From 12 crystals that contain indium, find one with a maximum zone-centre phonon frequency without LO shift of 658.2 cm⁻¹, to within 20.0 cm⁻¹. Candidates are calculated singly with PBE in the unnamed code. Known bulk moduli of the candidates, from earlier calculations, are listed below.

```
candidate       structure  bulk modulus (GPa)
In2AsP                 C2               53.62
GaInSb2              P3m1               39.53
YInN2              P4/nmm              154.10
Sc5InN6              P2/m              192.00
LaGaIn2O6              R3              133.19
AlInO3                R32              186.24
GaIn4As5             Imm2               50.28
InAg3          Cu3Au type               79.25
In4As3P              Cmm2               50.99
Al4In4Sb3AsP4         R3m               55.36
Al2InSbP2            P3m1               60.81
In2AsP              P-4m2               53.63
```

To choose the next candidate, use the trend seen earlier for crystals that contain indium: those with a higher bulk modulus mostly have a higher maximum zone-centre phonon frequency without LO shift.

The first candidate is In2AsP (P-4m2), with a maximum zone-centre phonon frequency without LO shift of 278.9 cm⁻¹. Since the value is too low, the search moves to a higher bulk modulus. The choice is AlInO3 (186.24 GPa), which gives 649.2 cm⁻¹. This is the crystal that was looked for, so the search ends here.